The question is at which biaxial strain in the (11-20) plane the minimum direct gap of TeO3 (R-3c) reaches 1.586 eV, to within 0.020 eV. Calculations with the unnamed plane-wave code at the PBEsol level are used to answer it. Calculations are, however, available only at -4.5, -3, -1.5 and 0 %, so the answer must be drawn from these settings alone.

We begin at 0 %, which gives 1.403 eV. At the extreme setting tried first, the value came out too low. This leaves only the settings on one side of it, and of these -3 % is the next to be tried, yielding 1.748 eV.

Taking the last two results to lie on a straight line gives an estimate of about -1.6 %, and the run is made at the nearest available setting, -1.5 %. It gives 1.584 eV. This falls within the tolerance, and the search concludes after three runs.